## A crystal with the wanted maximum zone-centre phonon frequency without LO shift among crystals of four elements

Which of 10 crystals of four elements reaches a maximum zone-centre phonon frequency without LO shift of 413.80 cm⁻¹, within 4.00 cm⁻¹? We compute candidates one by one using Stillinger-Weber in LAMMPS 22 Jul 2025. Each candidate comes with a known mean atomic mass, as follows:

```
candidate,mean atomic mass (u)
Zn4TeSe2S (P-42m),72.4
Hg6Te2SeS3 (P3m1),136.2
Cd3HgSe2S2 (P3m1),95.0
Cd3Hg3TeS5 (P3m1),102.2
Zn3CdSeS3 (P3m1),60.5
Zn3Hg5Se4S4 (Cm),102.7
Hg6TeSe3S2 (Pm),136.0
Zn2Cd2SeS3 (Cm),66.3
ZnCd2Hg2Se5 (Imm2),108.6
Cd5TeSe2S2 (I-4m2),91.2
```

The choice follows a trend from earlier results: in crystals of four elements, the mean atomic mass and maximum zone-centre phonon frequency without LO shift mostly move in opposite directions, so a higher mean atomic mass points to a lower maximum zone-centre phonon frequency without LO shift.

Starting candidate Hg6TeSe3S2. Result: 333.45 cm⁻¹.

That is too low, so we move to a crystal with a lower mean atomic mass: Cd5TeSe2S2, at 91.2 u. It gives 372.35 cm⁻¹.

The result lies below the target. Next is Zn4TeSe2S, whose mean atomic mass is lower (72.4 u), and it yields 411.57 cm⁻¹.

That settles it. This crystal is the one sought, found after three runs.